Mean nearest-neighbour distance as a selection criterion for crystals of space group P4/mmm that contain ruthenium

A crystal is sought among 9 crystals of space group P4/mmm that contain ruthenium whose mean nearest-neighbour distance lies within 0.008 Å of 2.737 Å. The candidates are calculated in turn with WC, run in SIESTA 5.4.2. The mean atomic mass of each candidate is known beforehand. The values are:

\begin{tabular}{lr}
\hline
candidate & mean atomic mass (u) \\
\hline
TaRu & 141.0 \\
La2TiRuO6 & 52.3 \\
Ta3Ru5W2 & 141.6 \\
Al2NiRu & 53.4 \\
NiRuGe2 & 76.3 \\
NiRu & 79.9 \\
MgRu & 62.7 \\
PtRu & 148.1 \\
NiCu2Ru & 71.7 \\
\hline
\end{tabular}

The choice is guided by a trend seen in earlier results for crystals of space group P4/mmm that contain ruthenium: where the mean atomic mass is higher, the mean nearest-neighbour distance is mostly larger. The search begins with NiCu2Ru, and the result is 2.505 Å. The value is too low. Moving to a higher mean atomic mass, we calculate TaRu, whose mean atomic mass is 141.0 u, and obtain 2.736 Å. This crystal is the one sought, and the search ends.